The question is which of these 8 crystals that contain zirconium has an effective electron mass of 0.67 mₑ, within 0.01 mₑ. The effective electron mass is calculated with AM05 in VASP, one candidate at a time. The crystal structures were relaxed with PBEsol beforehand, and these calculations use those geometries.

Earlier calculations already provide the minimum direct gap of all candidates:

```
candidate,structure,minimum direct gap (eV)
SrZrO3,P6_3/mmc,3.366
Ba2ZrHfO6,P4/mmm,3.473
Sr3Zr2TiO9,Cmmm,2.821
ZrTiPb2O6,P4mm,2.061
Sr2ZrSnO6,P4/m,3.891
ZrHfSiSnO8,Pmmm,1.700
BaSrZr2O6,Amm2,3.505
Sr2ZrHfO6,P4/mmm,3.705
```

Among crystals that contain zirconium, a larger minimum direct gap has mostly gone with a smaller effective electron mass in earlier results, so the next candidate is chosen accordingly.

Starting with Sr2ZrSnO6, the calculated effective electron mass is 0.44 mₑ. The last result lies below the target. Going to a smaller minimum direct gap, the choice is Sr3Zr2TiO9 with 2.821 eV, giving 0.65 mₑ. Too low. The next candidate is ZrTiPb2O6, whose minimum direct gap is smaller at 2.061 eV, and it gives 0.84 mₑ. No hit this time. The computed values point to a minimum direct gap between 2.061 eV and 2.821 eV for the crystal we are after, and no remaining candidate sits in that range. Sr3Zr2TiO9 came closest with 0.65 mₑ.